Adjusting biaxial strain in the (0001) plane to reach a target minimum direct gap for LaGaO3 (R-3c)

I want the biaxial strain in the (0001) plane that brings the minimum direct gap of LaGaO3 (R-3c) to 4.0 eV, within 0.1 eV, and I find it through PBEsol calculations in VASP 6.6.1. Only the following settings can be used for a run: -1.5, -0.75, 0, +0.75 and +1.5 %.

I start at 0 %, which gives 3.8 eV. That is too low, and one run does not tell me which way to go, so I make a second run at +0.75 %. It gives 3.7 eV.

The straight line through the last two results crosses the target at about −1.50 %. At the nearest setting, −1.5 %, I get 4.2 eV. A straight line through the last two runs reaches the target at about −0.60 %. The nearest available setting is −0.75 %, which gives 4.0 eV. This result is close enough to the target of 4.0 eV, and I end the search after four runs.